# Searching among crystals of three elements for a given minimum direct gap

Which of 12 crystals of three elements has a minimum direct gap of 0.29 eV, within 0.05 eV? The minimum direct gap is calculated with PBE in VASP, one candidate at a time. The table lists the known mean atomic mass of every candidate.

```
candidate,structure,mean atomic mass (u)
KSn3P3,Pnma,69.74
Al4InP5,R3m,37.76
GaAl3As4,Pm,56.29
TiSi2N4,Cc,22.87
Cd4CCl4,I4/mmm,67.05
MgHgSe2,P3m1,95.71
Pb2Br2O,Cmmm,118.04
Zr4HfO10,I4/m,46.89
HfSnO4,P4/mmm,60.20
Sr2NF,R-3m,52.06
ScIn3N4,Cm,55.68
PbSnS3,R3m,84.42
```

For crystals of three elements, earlier results link a higher mean atomic mass to lower values of minimum direct gap in most cases, which guides the choice of candidate.

1. The first candidate is GaAl3As4, with a minimum direct gap of 1.05 eV.
2. This is above the target. A candidate with a higher mean atomic mass should help, and PbSnS3 has one, at 84.42 u. Its result is 0.71 eV.
3. This is more than the target, which points toward a higher mean atomic mass. MgHgSe2, with 95.71 u, gives 0.26 eV.

This crystal is the one looked for, found after three runs.